The aim is to find the thickness of a film with (11-20) faces at which Si2GeC (P3m1) has a mean nearest-neighbour distance of 2.042 Å, to within 0.003 Å. Calculations use PET-OMAD-S in UPET 0.3.1. Calculations can be done at 3.5, 5.2, 7 and 8.7 Å only.

First run: 3.5 Å, giving 1.992 Å.

The first run was at an end of the available range, and the result came out too low. This leaves settings on one side only. The next choice is 7 Å, which gives 2.051 Å.

The target is bracketed by 3.5 Å and 7 Å. A run at 5.2 Å, in between, gives 2.043 Å.

This value is within the tolerance of the target. The search took three runs in total.